# Finding the pressure at which Zn2TeSe (P-4m2) reaches a target band gap

Using LDA in CP2K, we search for the pressure at which the band gap of Zn2TeSe (P-4m2) equals 1.059 eV within 0.010 eV. In this exercise, calculations are limited to 0, 2, 4 and 6 GPa.

Starting at 0 GPa, we obtain 0.914 eV.

Our first run sat at the end of the range of settings, and its value came out too low. Only settings on one side remain, so we try 4 GPa next, which gives 1.056 eV.

We are within the tolerance now, so the search stops here after two runs.